The task: find the biaxial strain in the (001) plane that gives GaN (zinc blende) a mean nearest-neighbour distance of 1.971 Å, within 0.001 Å. We use Stillinger-Weber in LAMMPS. Only the settings 0, +0.8, +1.6 and +2.4 % are available for a run, and the search stays within them.

The first run, at 0 %, gives 1.954 Å. The current result is too low. Since stretching a crystal usually moves its atoms apart, the next run moves to +0.8 %, which gives 1.959 Å. A linear estimate gives about +2.72 %. Since +2.4 % is the nearest available setting, we run it and get 1.971 Å. The result falls within the tolerance, which completes the search.